# Finding the biaxial strain in the (001) plane that gives Zn3Cd3Te5S (Cm) a desired density

This section seeks the biaxial strain in the (001) plane at which Zn3Cd3Te5S (Cm) attains a density of 5.73 g/cm³, to within 0.01 g/cm³, using PET-OMAD-S as implemented in UPET. Calculations are available only at -1.5, -1, -0.5 and 0 %, so the answer can be given only in terms of these settings.

At 0 %, the initial run produces 5.69 g/cm³. It is established that stretching a crystal usually lowers its density. As the value found up to this point is too low, the search continued at -1 %, where the calculation gave 5.77 g/cm³. A straight line through the last two runs reaches the target at about -0.50 %. The nearest available setting is -0.5 %, which gives 5.73 g/cm³. The result is thus within the tolerance, which concludes the search after three runs.